The aim is to find, among 11 films with (11-20) faces, one whose electron affinity is 3.8 eV within 0.1 eV. Candidates are done one at a time, with PBE in ABINIT.

Earlier calculations provide the band gap of every candidate. The table shows them.

| candidate | crystal structure | film | band gap (eV) |
|---|---|---|---|
| Li2NbBiO6(11-20) | R-3 | 10.5 Å | 0.81 |
| AlP(11-20) | wurtzite | 15.5 Å | 1.90 |
| ScAl2P3(11-20) | P-6m2 | 3.6 Å | 0.50 |
| In2AsP(11-20) | P3m1 | 8.6 Å | 1.20 |
| SiSnC2(11-20) | R3m | 5.0 Å | 0.18 |
| Al2CO(11-20) | P-6m2 | 10.4 Å | 2.34 |
| LiNbO3(11-20) | R3c | 10.4 Å | 3.15 |
| Li4SeS(11-20) | R-3m | 10.4 Å | 3.13 |
| AlGa2P3(11-20) | P3m1 | 7.8 Å | 1.34 |
| YBiO3(11-20) | P3m1 | 7.5 Å | 2.66 |
| SnPb4S5(11-20) | R-3m | 8.4 Å | 1.19 |

Earlier results on films with (11-20) faces give a trend. Where the band gap is larger, the electron affinity is mostly smaller. The choice of candidate follows it. The first candidate is Li4SeS(11-20). Its electron affinity comes out at 2.2 eV. That is too low. The next candidate has a smaller band gap. It is AlGa2P3(11-20), at 1.34 eV, and it gives 4.2 eV. The linear estimate from the last two results is a band gap of about 1.70 eV. Among the remaining candidates, AlP(11-20) is nearest, with 1.90 eV. The result is 3.8 eV. This is the crystal sought. The search took three runs.